The target is a minimum direct gap of 1.10 eV, with a tolerance of 0.09 eV. There are 12 crystals that contain aluminium to choose from. Each minimum direct gap comes from a PBEsol calculation in VASP 6.6.1.

Each candidate has a known volume per atom from previous calculations. The table shows these values.

```
candidate              volume per atom (Å³)
AlInSe3 (R3c)                        22.672
Al5InAs6 (Cm)                        23.700
AlIn2As3 (P3m1)                      26.366
AlInCu2O4 (Imm2)                     11.778
Sc2Al2InN5 (Immm)                    10.475
Al5GaP6 (Pmm2)                       20.416
LaAl3O6 (P3m1)                       11.634
YScAl2O6 (I-42m)                      9.658
NaAlSi (half-Heusler)                20.294
Y2Al3GaN6 (Cm)                       12.700
Sc2AlAs2P (P-6m2)                    26.259
La2ScAlS6 (P4/mmm)                   21.051
```

The choice of candidate relies on earlier results for crystals that contain aluminium. In those results, the minimum direct gap is mostly smaller where the volume per atom is larger.

The first crystal tried is LaAl3O6, with a minimum direct gap of 2.54 eV. This is too high. So a crystal with a larger volume per atom is next: La2ScAlS6, with 21.051 Å³. It gives 1.10 eV. The result is within the tolerance of the target. This crystal is the answer, found after two runs.